At which biaxial strain in its plane does the ionisation energy of WMoTe4 (single layer) come to 4.78 eV, to within 0.01 eV? We answer this question with PBEsol calculations in GPAW 26.7.0. Runs may be carried out at -2, -1, 0, +1 and +2 %, and at no other settings.

We begin at +2 %, which yields 4.94 eV. The first run was made at the extreme setting, and the value obtained is too high. Only settings on one side remain, so 0 % is taken next. It gives 4.86 eV. A straight line through the last two runs reaches the target at about -2.0 %. The nearest available setting is -2 %, which gives 4.78 eV. This value is close enough to 4.78 eV, and the search is complete after three runs.